# Finding the pressure that gives V3Ga (Pm-3n) a target lattice parameter a

We determine the pressure at which V3Ga (Pm-3n) has a lattice parameter a of 4.79 Å. The tolerance is 0.01 Å. Calculations use PBE as implemented in Quantum ESPRESSO 7.5. Calculations are available only at 0, 4, 8 and 16 GPa.

Our first run uses 16 GPa and returns 4.66 Å. The result to date is too low. The next step follows from the fact that pressure usually shortens the lattice parameters. Setting 8 GPa gives 4.72 Å. A linear estimate places the target near −1.3 GPa. The closest available setting is 0 GPa. The run gives 4.79 Å. The search is complete after three runs, as this result lies within the tolerance.